**Finding the strain along [11-20] under uniaxial stress that gives Ti3V2CN4 (R-3m) a target uniaxial stress**

The question is at which strain along [11-20] under uniaxial stress the uniaxial stress of Ti3V2CN4 (R-3m) reaches 3.734 GPa, within 0.700 GPa. I answered it with MACE-MPA-0 calculations in MACE. My runs are limited to -2.4, -1.2, +1.2 and +2.4 %, with nothing in between.

I started at +2.4 % and got 6.549 GPa. The result so far is too high, and more stretching needs more tensile stress. That points to +1.2 %, and the run there gave 3.316 GPa. This is close enough to 3.734 GPa, so no further runs were needed.